Which of 14 crystals of space group P-1 has a density of 4.0 g/cm³, within 0.4 g/cm³, is determined by calculating the density for one candidate at a time with r2SCAN in the unnamed code.

The table below lists the known mean atomic mass of each candidate.

```
candidate   mean atomic mass (u)
NbAsO4                        39
Zr3HfSi8                      56
Ba2LaRuO6                     61
AlGa3As2P2                    56
NaNbH3O                       22
ZrHfPb4                      183
MgMnW2O8                      48
TiTa8NbMo2                   148
ZrTa8Nb                      163
Na4CuPdF8                     30
ZrSiGeSnO8                    37
PdPt3Si4                     100
ZnSn3O4                       61
ZrGe2SnO8                     40
```

Among crystals of space group P-1, a higher mean atomic mass has mostly gone with a higher density in earlier results. The choice of candidate is guided by this.

The density of ZnSn3O4, taken first, comes out as 5.7 g/cm³.

With the result too high, ZrSiGeSnO8 is calculated next, as its mean atomic mass of 37 u is lower. The value obtained is 5.9 g/cm³.

Contrary to the rule of thumb, the value for ZrSiGeSnO8 lies further from the target. The mean atomic mass is therefore not the only factor, and the search goes on. As the last value lies above the target, NaNbH3O, with a lower mean atomic mass of 22 u, follows. It yields 3.2 g/cm³.

A straight line through the last two results puts the target at a mean atomic mass of about 26 u. Of the remaining candidates, Na4CuPdF8 comes nearest (30 u) and gives 3.9 g/cm³.

This crystal is therefore the one sought, and the search ends after four runs.